The question is which pressure brings the lattice parameter c of GeO2 (rutile) to 2.8906 Å, within 0.0020 Å. It is answered by PBE calculations carried out with the unnamed code. Runs are available at 0, 5, 10 and 15 GPa and at no intermediate or further settings.

The first calculation is done at 0 GPa and gives 2.9051 Å. So far the result is too high. From physics, pressure usually shortens the lattice parameters. Accordingly, 5 GPa was run next, and it gave 2.8955 Å. The last step did not go far enough, although the direction was correct. The run at 10 GPa gives 2.8855 Å. Neither 5 GPa nor 10 GPa gives a result within the tolerance, although 2.8906 Å lies between the two, and no setting lies between them. Of the two, 5 GPa is closer, with 2.8955 Å. A linear estimate puts the target at about 7.5 GPa.